Search over 11 crystals that contain germanium for an effective electron mass of 0.25 mₑ, within 0.03 mₑ. Method: PBEsol. Program: VASP 6.6.1. One candidate per run. The table below gives the band gap of every candidate. These values come from earlier calculations.

```
candidate          band gap (eV)
Sr2ZrGeO6 (Amm2)            2.33
GeCS4 (I-4)                 1.61
Ge2SnN4 (R3m)               1.00
WGeO5 (I4mm)                1.85
TiGe3O8 (P-43m)             1.16
SiGe2CN4O2 (P1)             3.63
Si8GeSnC10 (R3m)            0.74
Sr2Ge (Pnma)                0.30
Zr2GeSnO8 (P-4m2)           1.00
Ge3SnO8 (P2)                1.62
TiGe4SnO12 (C2)             3.09
```

Among crystals that contain germanium, those with a larger band gap mostly have a larger effective electron mass. The search uses this. The search starts with TiGe3O8. The result is 0.44 mₑ. This is too high. The next candidate is Sr2Ge, whose band gap is smaller, at 0.30 eV. It gives 0.15 mₑ. A linear estimate from the last two results gives a band gap of about 0.60 eV. The nearest candidate left is Si8GeSnC10 (0.74 eV). Result: 0.44 mₑ. The search ended without a match after three runs. The results so far and the search rule place the wanted band gap between 0.30 eV and 0.74 eV. None of the untried candidates falls in that range. The closest result was that of Sr2Ge, with 0.15 mₑ.